The task is to find out at which biaxial strain in the (001) plane the density of Au3PdSn2 (C2/m) equals 12.384 g/cm³, within 0.010 g/cm³, using calculations with PBE in VASP 6.6.1. One practical point before we go on: calculations can be done only at -0.75, 0, +0.75 and +1.5 %.

For a start, we try 0 %, which gives 12.324 g/cm³. The current result is too low. We can use what we know, namely that stretching a crystal usually lowers its density, to pick −0.75 % as the next setting. It gives 12.389 g/cm³. We have hit the target of 12.384 g/cm³ closely enough, so no more runs are needed. In total the search took two runs. An interpolation between the runs puts the exact value of 12.384 g/cm³ at about −0.692 %.